Calculations with PBE in CP2K are used to establish the biaxial strain in the (001) plane that gives ZrHfNb2O8 (Pmm2) a volume per atom of 11.1 Å³, to within 0.1 Å³. Calculations are available only at the settings 0, +0.75, +1.5 and +2.25 %.

The search is begun at +2.25 %, where 11.5 Å³ is found. A value that is too high has been obtained up to this point. Given that stretching a crystal usually gives it more volume, the next run is made at +1.5 %. The result is 11.4 Å³. The last step went in the right direction but not far enough, so 0 % is tried next. It gives 11.1 Å³. The tolerance is met, and no further runs are needed. In all, three runs were made.